Young's modulus among crystals of space group R3m

For 11 crystals of space group R3m, the Young's modulus is not yet known. The crystal that reaches 48.15 GPa, within 5.00 GPa, is located by calculating the candidates successively with MACE-MPA-0 in MACE.

Listed below is the mean nearest-neighbour distance of each candidate, as found in earlier calculations.

| candidate | mean nearest-neighbour distance (Å) |
|---|---|
| Hg7Se5S2 | 2.67 |
| AgInTe2 | 2.80 |
| Al4As3P | 2.44 |
| GaIn3Sb4 | 2.80 |
| TaSiC2 | 1.96 |
| Mg4TeSe3 | 2.62 |
| Mn2Hg2SeS3 | 2.48 |
| VCoNiSi3 | 2.34 |
| ZrVSiN | 2.24 |
| TiGe2SnO6 | 1.96 |
| Mg5Te4S | 2.71 |

Among crystals of space group R3m, a larger mean nearest-neighbour distance has generally gone together with a lower Young's modulus in earlier results, and the search makes use of this.

Hg7Se5S2 is calculated first and gives 36.01 GPa. As the result falls short of the target, the next candidate should have a smaller mean nearest-neighbour distance. Mg4TeSe3, with 2.62 Å, gives 44.78 GPa. Its value lies within the tolerance, and this crystal is accordingly the one that was sought. The search required two runs.